This section determines, by PBEsol calculations in GPAW, the pressure that brings the volume per atom of Ba2NbSbTe6 (P-3m1) to 32.29 Å³ with a tolerance of 0.10 Å³. Only the settings 0, 1, 2 and 3 GPa are available for these runs.

Run one is made at 3 GPa and gives 30.83 Å³. The value so far is too low. Since pressure lowers the volume per atom, the next setting lies on the side this indicates, and 1 GPa gives 32.31 Å³. The target is reached to within tolerance, and the search ends. If the runs are interpolated, 32.29 Å³ itself would be reached at about 1.03 GPa.